Calculations with r2SCAN+D3(BJ) in VASP were used to find the biaxial strain in the (0001) plane at which the volume per atom of GaIn3Te4 (P3m1) is 33.079 Å³, within 0.070 Å³. There are no runs outside -3, -2, -1 and 0 %, so intermediate settings cannot be checked.

At 0 % the result is 34.455 Å³. The value so far is too high. Since stretching a crystal usually gives it more volume, the next setting to try is -1 %, which gives 33.996 Å³. A straight line through the last two runs hits the target at about -3.0 %. The nearest available setting is -3 %, which gives 33.091 Å³. The target was 33.079 Å³, and this result is within the tolerance, which ends the search.